Calculations with WC in Quantum ESPRESSO are used to find, among 13 crystals that contain germanium, one with a minimum direct gap of 3.5 eV within 0.1 eV. Each calculation treats a single candidate. The following table lists the candidates together with their mean nearest-neighbour distance, taken from earlier calculations.

| candidate | mean nearest-neighbour distance (Å) |
|---|---|
| K2BaGeO4 (I-4) | 2.107 |
| Li2MoGeO6 (R-3) | 1.910 |
| Si5Ge (P3m1) | 2.363 |
| GeO2 (P4_12_12) | 1.743 |
| GeTe (R3m) | 2.830 |
| SiGe (wurtzite) | 2.394 |
| TiGeN2O (Cc) | 1.805 |
| Si3Ge (P3m1) | 2.365 |
| TiGeO3 (cubic perovskite) | 2.081 |
| TiGe2SnO6 (P4mm) | 1.975 |
| SiGe (P3m1) | 2.392 |
| Ge3N4 (Fd-3m) | 1.929 |
| Mg2GeO4 (spinel) | 1.870 |

Earlier results for crystals that contain germanium show that those with a larger mean nearest-neighbour distance mostly have a smaller minimum direct gap. This guides the choice of the next candidate. The first calculation, for TiGe2SnO6, yields a minimum direct gap of 2.4 eV. The result falls short of the target. The next candidate is therefore TiGeN2O, whose mean nearest-neighbour distance is smaller at 1.805 Å. Its result is 2.7 eV. Being below the target, the result points to a crystal with a smaller mean nearest-neighbour distance. For GeO2, with 1.743 Å, the calculation gives 3.5 eV. The target is met by GeO2, whose result is 3.5 eV. In all, three runs were required.